### Finding the biaxial strain in the (001) plane that gives MgCd2HgS4 (I-42m) a target in-plane stress

The goal is the biaxial strain in the (001) plane that brings the in-plane stress of MgCd2HgS4 (I-42m) to −0.5 GPa, within 0.1 GPa. We calculate with PET-OMat-S in UPET 0.3.1. For this question, the data set offers runs at -1, -0.5, +0.5 and +1 % and nowhere else.

We start at +0.5 % and obtain 0.2 GPa.

The current value is too high, and more stretching needs more tensile stress. The search therefore continues with −1 %, where it finds −0.5 GPa. The result is close enough to the target, and no further run is needed.